The task is to find the biaxial strain in the (001) plane at which the volume per atom of PbS (rock salt) reaches 27.6 Å³, to within 0.1 Å³. Calculations with PBE in Quantum ESPRESSO are used to answer it. The settings that can be calculated are 0, +1.2, +2.4 and +3.6 %. Values in between cannot be run.

A first calculation at 0 % yields 27.0 Å³. The value so far is too low. Since stretching a crystal usually gives it more volume, the next setting is +1.2 %, on the side this indicates. It gives 27.6 Å³. That lies within tolerance, and no further runs are needed.